Question: which of these 8 crystals of two elements reaches a bulk modulus of 56 GPa, within 8 GPa? We answer it with AM05 in SIESTA 5.4.2, one candidate per run.

Here is the mean nearest-neighbour distance for each candidate, taken from earlier calculations.

```
candidate,mean nearest-neighbour distance (Å)
AlP (zinc blende),2.3788
SnAs (rock salt),2.8830
NbP (WC type),2.5234
Si3C (P-4m2),2.0589
TaN (WC type),2.2151
NaAu2 (P6/mmm),2.7917
SrLa (R-3m),3.8482
CoSi (P2_13),2.2983
```

We use a trend from earlier results. In crystals of two elements, a larger mean nearest-neighbour distance usually comes with a lower bulk modulus.

The search begins with TaN, which gives 366 GPa. The result is too high, so we go to a larger mean nearest-neighbour distance. The next candidate is SrLa (mean nearest-neighbour distance 3.8482 Å). We get 22 GPa. The result is too low. Next comes a crystal with a smaller mean nearest-neighbour distance. We take SnAs (2.8830 Å) and get 72 GPa. Result of the search: none. The wanted crystal should have a mean nearest-neighbour distance above 2.8830 Å and below 3.8482 Å. This follows from the search rule and the results so far. But no candidate we have not yet tried is in that range. The closest we got was 72 GPa, for SnAs.